Among 8 films that contain iodine, one with an electron affinity of 3.27 eV to within 0.09 eV was sought. Candidates were calculated one at a time with PBE0@PBE in GPAW. Structural relaxation had been carried out separately with PBEsol, prior to the calculations reported here. For reference, the table below lists the band gap of all candidates, taken from earlier calculations.

```json
[
  {"candidate": "Zn2PI(11-20)", "crystal structure": "P3m1", "film": "8.1 Å", "band gap (eV)": 3.549},
  {"candidate": "CsI3(010)", "crystal structure": "Pnma", "film": "6.8 Å", "band gap (eV)": 3.523},
  {"candidate": "AgI(110)", "crystal structure": "rock salt", "film": "12.7 Å", "band gap (eV)": 2.587},
  {"candidate": "AgAuI2(11-20)", "crystal structure": "R3m", "film": "4.6 Å", "band gap (eV)": 3.257},
  {"candidate": "Cs3I2Br(100)", "crystal structure": "Cmmm", "film": "12.6 Å", "band gap (eV)": 5.045},
  {"candidate": "CsI(110)", "crystal structure": "CsCl type", "film": "9.6 Å", "band gap (eV)": 5.051},
  {"candidate": "InI(010)", "crystal structure": "Cmcm", "film": "18.7 Å", "band gap (eV)": 2.244},
  {"candidate": "Cd2PI(11-20)", "crystal structure": "P3m1", "film": "6.5 Å", "band gap (eV)": 2.977}
]
```

The choice of candidates was guided by earlier results for films that contain iodine, in which those with a larger band gap mostly show a smaller electron affinity.

First in line is Cs3I2Br(100), yielding 0.84 eV.

Below target. Next is AgI(110), chosen for its smaller band gap (2.587 eV), with the result 3.73 eV.

A straight line through the last two results puts the target at a band gap of about 2.978 eV. Of the remaining candidates, Cd2PI(11-20) comes nearest (2.977 eV) and gives 3.21 eV.

For Cd2PI(11-20), the value of 3.21 eV agrees with 3.27 eV within the tolerance.